Search for the biaxial strain in the (10-10) plane at which Cu5AuSn6 (P-3m1) reaches a given mean nearest-neighbour distance

At which biaxial strain in the (10-10) plane does the mean nearest-neighbour distance of Cu5AuSn6 (P-3m1) reach 2.641 Å, within 0.004 Å? Calculations with PBEsol in VASP 6.6.1 answer this. Calculations can be run at -3, -1.5, 0, +1.5 and +3 % and at no other settings.

A first run at -1.5 % yields 2.576 Å. The current value is too low. Since stretching a crystal usually moves its atoms apart, the next run uses +1.5 %, which gives 2.620 Å. A straight line through the last two runs reaches the target at about +2.9 %. The nearest available setting, +3 %, gives 2.639 Å. This is within the tolerance, so the search ends.